### Screening crystals of space group P-42_1m by their elastic constant C11

In this example we search among 10 crystals of space group P-42_1m. The goal is an elastic constant C11 of 255 GPa, within 7 GPa. We run SevenNet-0 calculations in SevenNet 0.13.0, one candidate after another. We already know the volume per atom for every candidate from earlier calculations. Here they are.

| candidate | volume per atom (Å³) |
|---|---|
| MgAs2O6 | 10.17 |
| MgSb2O6 | 11.99 |
| TlBiF4 | 22.80 |
| HfGeO4 | 11.24 |
| Y2Si3P4O3 | 18.42 |
| TiSiO4 | 9.32 |
| Y2Si3As4O3 | 20.62 |
| TiRuO4 | 10.92 |
| MgBi2O6 | 13.75 |
| PtIrO4 | 11.21 |

Earlier work on crystals of space group P-42_1m gives us a hint. If the volume per atom is larger, the elastic constant C11 is mostly lower. We follow this hint when choosing. Let us begin with PtIrO4. Its elastic constant C11 is 245 GPa. This result is too low. So we pick a crystal with a smaller volume per atom. We choose TiRuO4, whose volume per atom is 10.92 Å³. It gives 258 GPa. So this crystal matches the target of 255 GPa. We can stop the search now.